The strain normal to the plane of GaInTeSe (R3m) as a function of biaxial strain in the (0001) plane, and where it meets the target

The question is at which biaxial strain in the (0001) plane the strain normal to the plane of GaInTeSe (R3m) reaches -1.12 %, to within 0.20 %. We answer it by calculation with LDA in CP2K. It is worth stating the constraint explicitly: the only settings available for runs are -3, -1.5, +1.5 and +3 %.

Starting at +3 %, we find -2.52 %.

The value so far is too low. Since a crystal that is stretched in a plane usually gets thinner across it, the next setting should lie on the side this indicates, and so we take +1.5 %, which gives -1.25 %. That settles it. At +1.5 %, the result of -1.25 % lies within the tolerance, after two runs.